### Screening crystals that contain iron by net spin moment per atom

Calculations with VASP, using PBE, are performed candidate by candidate in order to find which of 17 crystals that contain iron has a net spin moment per atom of 1.185 μB, within 0.080 μB. The density of states near the Fermi level of every candidate is already known from previous calculations. The values are as follows.

| candidate | structure | DOS within 0.2 eV of the Fermi level (states/eV per atom) |
|---|---|---|
| Fe5Co | Cmmm | 0.901 |
| MnFe2Pt | Pmm2 | 0.809 |
| FeCoPd2 | I-4m2 | 1.062 |
| Fe2CuAuSb2 | P-4m2 | 0.825 |
| SrCaZrFeO6 | F-43m | 0.358 |
| Al2FeB6 | R-3m | 0.157 |
| MnFePd6 | P4/mmm | 0.748 |
| FeSi | NiAs type | 0.724 |
| Zn4FeCu | P6/mmm | 0.524 |
| Fe2Ni5 | Immm | 1.040 |
| FeCoB | Fmmm | 0.768 |
| Fe3GeSn | R3m | 0.546 |
| Ba2FeMoO6 | Fm-3m | 0.215 |
| Fe2CoPt | Cmmm | 0.952 |
| Al3FeCo4 | Im-3m | 0.376 |
| YHfFe2Co2 | Imm2 | 0.896 |
| GaFe3C | Pm-3m | 0.830 |

The choice is guided by earlier results for crystals that contain iron, in which the net spin moment per atom is mostly larger where the density of states near the Fermi level is higher.

The first candidate is MnFePd6, whose net spin moment per atom comes out at 1.100 μB.

This is too low, so a crystal with a higher density of states near the Fermi level is taken next: FeCoB, whose density of states near the Fermi level is 0.768 states/eV per atom. It gives 0.979 μB.

The result for FeCoB has moved away from the target, contrary to the rule of thumb, so the density of states near the Fermi level is evidently not all that matters. The search continues nonetheless. Being too low, the result points towards a higher density of states near the Fermi level. The choice falls on GaFe3C (0.830 states/eV per atom), which gives 0.645 μB.

The calculation for GaFe3C runs counter to the rule of thumb and takes the result further from the target. Clearly, the density of states near the Fermi level is not the whole story, and the search continues. As the result falls short of the target, the next candidate should have a higher density of states near the Fermi level. FeCoPd2, with 1.062 states/eV per atom, yields 1.350 μB.

The two most recent results, taken as lying on a straight line, indicate a density of states near the Fermi level of approximately 1.008 states/eV per atom. Fe2Ni5, with 1.040 states/eV per atom, is closest to this and yields 1.211 μB.

The target of 1.185 μB is matched to within the tolerance, and the search among the crystals stops here.